### Finding the pressure at which Si2GeSn3O12 (P2) reaches a given lattice parameter a

I looked for the pressure at which the lattice parameter a of Si2GeSn3O12 (P2) comes to 5.829 Å, within 0.006 Å, using PBE in VASP. Settings other than 0, 2.5, 5 and 10 GPa cannot be run.

Starting at 0 GPa gives 5.890 Å. The value so far is too high. Since pressure usually shortens the lattice parameters, the next run was 5 GPa, which gave 5.828 Å. That is within the tolerance of the target, so the search ends here. Exactly 5.829 Å would correspond to about 4.92 GPa, by interpolation between the runs.